Searching sheets that contain antimony for a given electron affinity

Out of 14 sheets that contain antimony, we want the one with an electron affinity of 4.14 eV, give or take 0.04 eV. Each candidate gets its own HSE06 run in VASP. The structures weren't relaxed with the same method. That was done beforehand with PBE+D3(BJ).

We already know the band gap of each candidate from earlier calculations. Here they are.

| candidate | form | band gap (eV) |
|---|---|---|
| Sb2Te2O | 2 layers | 0.798 |
| MgSbSe3 | single layer | 1.897 |
| SbI3 | 3 layers | 2.620 |
| BiSb3Te5Se | 2 layers | 0.598 |
| BiSbI6 | single layer | 2.917 |
| Bi3SbTe6 | 2 layers | 0.795 |
| Sb2S3 | 3 layers | 0.731 |
| Sb4Se3S3 | 2 layers | 0.669 |
| Sb2Te3 | turned 180°, Te over Te | 0.863 |
| BiSb3Te6 | 3 layers | 0.511 |
| Bi3SbTe3Se3 | 2 layers | 0.689 |
| Sb2Se3 | 4 layers | 1.240 |
| Sb2TeSeS | 2 layers | 0.655 |
| SbBr3 | single layer | 3.192 |

We look at earlier results for sheets that contain antimony. Those with a larger band gap mostly show a smaller electron affinity. So we choose with that in mind.

For BiSb3Te5Se, the electron affinity is 4.28 eV. That's our starting point. Too high. So next we want a larger band gap. That's Sb2Te3, at 0.863 eV. It gives 4.13 eV. So this is the crystal we were looking for.